Target: a lattice thermal conductivity at 300 K of 21.41 W/(m K), within 0.70 W/(m K), from a pool of 10 crystals of four elements. Each run covers one candidate, using PET-OMAD-S in UPET 0.3.1. Below, every candidate appears with its known mean atomic mass.

```
candidate          mean atomic mass (u)
LuScIn2N4 (P2/m)                  63.20
Ga4SbAsP2 (I-42m)                 67.19
Zn3HgSe2S2 (P3m1)                 77.35
AlGaBiAs (P3m1)                   95.15
LiSiBO4 (I-4)                     15.69
Mg2ZnCd2Te5 (R3m)                 97.68
AlGa2In2As5 (R3m)                 77.07
ScGaInN3 (P3m1)                   45.25
Mg2Zn2TeS3 (P3m1)                 50.39
Al2InSbP2 (Cm)                    58.75
```

Earlier results for crystals of four elements show that those with a higher mean atomic mass mostly have a lower lattice thermal conductivity at 300 K. This guides the choice of candidates.

1. A first run on Mg2ZnCd2Te5 yields 4.29 W/(m K).
2. Too low. Moving to a lower mean atomic mass, we try ScGaInN3 (45.25 u) and get 5.48 W/(m K).
3. Since the result falls short, the next pick has a lower mean atomic mass: LiSiBO4 at 15.69 u, yielding 21.12 W/(m K).

Here the search ends, since this is the crystal that was looked for.